We wish to determine the strain along [110] under uniaxial stress for which SrBrF (P4/nmm) has a static permittivity of 9.1, allowing a tolerance of 0.1. Each trial is a calculation with PBE, carried out in VASP 6.6.1. Calculations are available only at the following settings: -3, -2, -1 and 0 %.

A first calculation at 0 % gives a value of 10.0.

The first run was made at the extreme setting, and the value obtained is too high. Only settings on one side remain, so −1 % is taken next. It gives 9.7.

Drawing a straight line through the two most recent points, we expect the target at roughly −3.0 %. The closest setting we can use is −3 %. It gives 9.2.

The result therefore meets the target within the tolerance. In total, three runs were needed.

The following table gathers the runs just described, arranged in the order in which they were performed.

```
strain (%)	static relative permittivity
0	10.0
-1	9.7
-3	9.2
```